## Lead-doped crystals screened for a target substitution energy

The question addressed here is which of 16 lead-doped crystals reaches a substitution energy of 1.43 eV, with a tolerance of 0.10 eV. It is answered by calculating the substitution energy with r2SCAN in the unnamed code, candidate by candidate. For each candidate, the change in volume per atom is available from earlier work and appears in the table below.

```
candidate      crystal structure                      defect  change in volume (%)
SrCuAs                  P6_3/mmc  Pb-doped, cell of 24 atoms                 4.922
InRh                   CsCl type  Pb-doped, cell of 32 atoms                 0.741
GeSn                    wurtzite  Pb-doped, cell of 36 atoms                 0.545
CuAsS                       Pnma  Pb-doped, cell of 48 atoms                 1.241
MgPt5P                    P4/mmm  Pb-doped, cell of 28 atoms                 1.876
MoP                      WC type  Pb-doped, cell of 36 atoms                 3.457
ZnSe                    wurtzite  Pb-doped, cell of 36 atoms                 3.275
Zn3Al2Pt3                     Pm  Pb-doped, cell of 32 atoms                 4.504
GaCuTe2                      R3m  Pb-doped, cell of 28 atoms                 5.798
InN                     wurtzite  Pb-doped, cell of 36 atoms                 1.198
NaIn2TlC2                  P-6m2  Pb-doped, cell of 24 atoms                -0.687
BaBiO3                       R-3  Pb-doped, cell of 30 atoms                -0.738
In                        I4/mmm  Pb-doped, cell of 27 atoms                 0.692
Al4Ga2Sb5As                 P3m1  Pb-doped, cell of 48 atoms                 1.585
GaInTe2                     R-3m  Pb-doped, cell of 52 atoms                 0.677
Ti2Al2Cu2PtIr              P-4m2  Pb-doped, cell of 32 atoms                 2.192
```

For lead-doped crystals, previous results show a tendency for the substitution energy to be higher where the change in volume per atom is larger. This is used to guide the search.

1. The first candidate is Pb-doped GaInTe2, whose substitution energy comes out as 0.06 eV.
2. Too low. The search turns to Pb-doped Ti2Al2Cu2PtIr, whose change in volume per atom of 2.192 % is larger, and finds 2.24 eV.
3. A straight line through the last two results puts the target at a change in volume per atom of about 1.629 %. Among the remaining candidates, Pb-doped Al4Ga2Sb5As comes nearest, with 1.585 %, and it gives 1.46 eV.

With this result inside the tolerance, the crystal sought has been found after three runs.